This search targets a strain normal to the plane of -0.4 % (within 0.1 %) for SiC (wurtzite) by varying the biaxial strain in the (11-20) plane. All runs use MEAM in LAMMPS 22 Jul 2025. For this question I was limited to -2, -1, +1 and +2 %.

A first calculation at +2 % results in -0.9 %.

At this point my result was too low. It is known that a crystal that is stretched in a plane usually gets thinner across it, so the next setting I chose was +1 %, and it yielded -0.5 %.

This matches the target of -0.4 % within the tolerance, so I stopped the search after two runs.